The aim of this part is to find the strain along [1-100] under uniaxial stress at which the longitudinal speed of sound of MgZnO2 (R-3m) reaches 7.41 km/s, to within 0.01 km/s, using PBEsol calculations in Quantum ESPRESSO 7.5. Only the settings -1.6, -0.8, 0, +0.8 and +1.6 % were available for the runs.

At +1.6 %, the first calculation gives 7.24 km/s. A value below the target was obtained in the first run, which used a setting at one end of the range. The search is therefore continued on the one remaining side, with 0 %. The result is 7.34 km/s.

A straight line through the last two runs reaches the target at about -1.12 %, so the next run was made at the nearest available setting, -0.8 %, which gives 7.38 km/s. According to a straight line through the last two points, the target lies at about -1.40 %. The nearest setting that can be used is -1.6 %, which gives 7.41 km/s. This is close enough to the target of 7.41 km/s, so the search ended after four runs.